Target change in volume per atom of MnI2 (CdI2 type) and the pressure that yields it

For MnI2 (CdI2 type), we vary the pressure until the change in volume per atom matches -16.965 % within 0.500 %. All runs use LDA in CP2K 2026.2. The available settings are limited to 2, 4, 6 and 8 GPa.

The search begins at 6 GPa, which gives -14.387 %. The value exceeds the target. To find the direction, we run a second calculation at 4 GPa, which gives -11.122 %. The last two runs define a straight line that meets the target at about 7.6 GPa. We therefore calculate at 8 GPa, the nearest option, which gives -17.051 %. This satisfies the tolerance, and the search concludes.

The following table collects every run from this section, in the order of execution.

| pressure (GPa) | change in volume (%) |
|---|---|
| 6 | -14.387 |
| 4 | -11.122 |
| 8 | -17.051 |